**A target minimum direct gap among crystals that contain magnesium**

Among 13 crystals that contain magnesium, the task is to identify a crystal whose minimum direct gap equals 6.928 eV within 0.100 eV. Each candidate in turn is calculated with PBEsol+D3(BJ) in SIESTA. Earlier calculations give the volume per atom for each candidate, as shown in the following table.

| candidate | structure | volume per atom (Å³) |
|---|---|---|
| MgCdTe2 | P-4m2 | 33.1 |
| BaMgC2O6 | R-3m | 11.9 |
| NaMgHBr2 | Pmmm | 20.2 |
| Mg2BrCl3 | P-6m2 | 26.4 |
| Mg2TeS | P6_3mc | 27.0 |
| MgTe | rock salt | 25.0 |
| MgF2 | fluorite | 9.9 |
| MgS | P3m1 | 22.4 |
| MgSnO3 | R32 | 11.4 |
| KMgSb | P4/nmm | 29.4 |
| MgZnSe2 | P3m1 | 24.2 |
| MgCdS2O8 | Amm2 | 11.4 |
| MgCdS2 | P-4m2 | 23.4 |

For crystals that contain magnesium, it is known from earlier results that the volume per atom and the minimum direct gap mostly move in opposite directions: those with a larger volume per atom tend to have a smaller minimum direct gap. This served as a guide in choosing.

The first candidate is MgS, and its minimum direct gap comes out as 3.425 eV. The value falls short of the target, and the search therefore moves to a smaller volume per atom. For MgF2, with a volume per atom of 9.9 Å³, the result is 6.971 eV. Since this lies within the tolerance, the crystal in question is the one sought, and the search stops after two runs.